We ask at which biaxial strain in the (001) plane the in-plane stress of WO3 (ReO3 type) reaches −14.8 GPa, within 1.0 GPa. PBE calculations in SIESTA answer this. Calculations are available only at -2, -1, +1 and +2 %.

A first run at +1 % yields 6.1 GPa. So far the value is too high. The next setting is −2 %, chosen because more stretching needs more tensile stress. It gives −14.8 GPa. This is within the tolerance of the target, so the search stops.